Searching among crystals of space group R3m that contain sulfur for a target maximum zone-centre phonon frequency without LO shift

This section seeks, among 11 crystals of space group R3m that contain sulfur, one whose maximum zone-centre phonon frequency without LO shift is 655.6 cm⁻¹ within 10.0 cm⁻¹. Each candidate is calculated in turn with PET-MAD-S 1.6 in UPET. Earlier calculations give the bulk modulus of each candidate, as listed below.

```
candidate   bulk modulus (GPa)
MgZn2BeS4                72.38
Mg2SnPb2S5               61.88
Hg5Se2S3                 50.30
ZrTiCS                  160.54
ZnHgTeS                  50.35
Cd5Te2SeS2               46.09
Sc2CS                    78.99
Hg5Se4S                  47.19
TaRe3Te4S4               66.42
Cd2Hg5S7                 55.60
Zn3Hg2SeS4               62.70
```

Among crystals of space group R3m that contain sulfur, a higher bulk modulus has mostly gone with a higher maximum zone-centre phonon frequency without LO shift in earlier results, and the choice of candidates follows this.

With TaRe3Te4S4 as the first candidate, the result is 391.0 cm⁻¹.

With the value too low, Sc2CS follows, having a higher bulk modulus of 78.99 GPa. It gives 655.2 cm⁻¹.

This crystal is therefore the one that was sought.